Strain normal to the plane of LiO (P6_3/mmc) as a function of biaxial strain in the (0001) plane

The aim was to find the biaxial strain in the (0001) plane for which the strain normal to the plane of LiO (P6_3/mmc) equals -0.251 % within 0.020 %. All runs used r2SCAN in GPAW 26.7.0. Calculations are available only at the following settings: -1.5, -0.75, +0.75 and +1.5 %.

At +0.75 %, the calculation gives -0.126 %. It is known that a crystal that is stretched in a plane usually gets thinner across it. As the value so far was too high, the search moved to +1.5 %, where the result was -0.245 %. This agrees with the target of -0.251 % within the tolerance, and the search ends after two runs.